Search among 8 crystals of space group P312 for a lattice parameter c of 5.02 Å, within 0.03 Å. Each candidate is calculated separately with r2SCAN+D3(BJ), using VASP.

For each candidate, the mean atomic mass is already available:

| candidate | mean atomic mass (u) |
|---|---|
| TiPbBr6 | 91.81 |
| ZrPbBr6 | 97.23 |
| CaSbAsO6 | 36.97 |
| BiSbI6 | 136.52 |
| GaInGe2Te6 | 109.54 |
| SrBiAsS6 | 62.65 |
| GePbBr6 | 94.91 |
| SnPbBr6 | 100.67 |

The choice is guided by earlier results for crystals of space group P312: in these, a higher mean atomic mass mostly comes with a larger lattice parameter c.

For GaInGe2Te6, the first candidate, the calculated lattice parameter c is 7.18 Å. Since the value exceeds the target, we move to a lower mean atomic mass and take CaSbAsO6, whose mean atomic mass is 36.97 u. The result is 5.02 Å. The result is within the tolerance, so this is the crystal that was looked for.